## Locating the thickness of a film with (001) faces at which SnO2 (I4_1/amd) attains a prescribed electron affinity

For SnO2 (I4_1/amd), the aim is to find the thickness of a film with (001) faces at which the electron affinity comes to 6.246 eV within 0.010 eV. Calculations with LAK, carried out in VASP 6.6.1, settle the matter. The geometries on which these values rest were obtained earlier by relaxation with PBE. At our disposal are runs at the settings 5.2, 10.4, 15.6 and 20.8 Å and at no others, and it is within this set that the answer has to be found.

A first calculation at 5.2 Å yields 6.576 eV. The search began at an end of the available settings, where the result proved too high. With every remaining option on the opposite side, the natural next step was 15.6 Å, and it produced 6.281 eV. The last step went the right way but not far enough, so the next run goes further, to 20.8 Å. It gives 6.244 eV. That is close enough to 6.246 eV, so no further run is needed.